The task is to find the biaxial strain in the (001) plane that brings the volume per atom of CdTe (rock salt) to 26.9 Å³, within 0.1 Å³. Each run is a calculation with PBEsol in Quantum ESPRESSO 7.5. Runs are possible only at the settings -0.5, 0, +0.5 and +1 %.

At 0 %, the calculation gives 27.1 Å³.
The value so far is too high. We know that stretching a crystal usually gives it more volume. This tells us which side to search. The next setting is −0.5 %, and it gives 26.9 Å³.
That is close enough to 26.9 Å³. No further run is needed.